To determine at which biaxial strain in the (0001) plane the volume per atom of GaN (wurtzite) comes to 10.867 Å³ (within 0.030 Å³), we performed a series of PBEsol calculations with Quantum ESPRESSO 7.5. Runs can be carried out only at -3, -2, -1 and 0 %, with no intermediate settings.

Starting at 0 %, we obtain 11.373 Å³. It is known that stretching a crystal usually gives it more volume. As the value reached so far is too high, the search moves to the side this points to, where -1 % gives 11.204 Å³. A straight line through the last two runs reaches the target at about -3.0 %. The nearest available setting is -3 %, which gives 10.866 Å³. The value is within the tolerance, which ends the search.